Al3Cu4Ag3 (P3m1): finding the biaxial strain in the (0001) plane that gives the wanted volume per atom

At what biaxial strain in the (0001) plane does the volume per atom of Al3Cu4Ag3 (P3m1) reach 14.64 Å³, within 0.04 Å³? We answer this with r2SCAN calculations in VASP. Only a fixed set of settings can be run: 0, +1.5, +3 and +4.5 %.

The first try is at 0 %, and it gives 14.41 Å³.

The last value was too low. Since stretching a crystal usually gives it more volume, the right move is toward +1.5 %. The result there is 14.66 Å³. That falls within the tolerance. We are done after two runs.